Goal: among 10 crystals of two elements, one with a Debye temperature of 349.6 K, within 7.0 K. The Debye temperature is calculated per candidate with PET-OMat-S+D3(BJ) in UPET. Below, the candidates are listed with their known mean atomic mass.

| candidate | structure | mean atomic mass (u) |
|---|---|---|
| ZnS | zinc blende | 48.7 |
| BP | R-3m | 20.9 |
| InP | zinc blende | 72.9 |
| HgTe | zinc blende | 164.1 |
| GaAs | Pa-3 | 72.3 |
| AlAs | zinc blende | 51.0 |
| InAs | wurtzite | 94.9 |
| Sn3N4 | P6_3/m | 58.9 |
| SrH2 | fluorite | 29.9 |
| AlSb | zinc blende | 74.4 |

Within crystals of two elements, earlier results show that the Debye temperature is mostly lower when the mean atomic mass is higher. Candidates are chosen with this in mind.

1. Starting with HgTe, we get 146.4 K.
2. Since the value is below the target, the next choice is InAs, whose mean atomic mass is lower at 94.9 u. The result is 230.0 K.
3. The value is too low. InP, with a lower mean atomic mass of 72.9 u, comes next and gives 284.2 K.
4. Drawing a straight line through the last two results gives a mean atomic mass of about 46.4 u for the target. Next, then, is ZnS (48.7 u), with 349.3 K.

This crystal meets the target of 349.6 K, and the search stops here.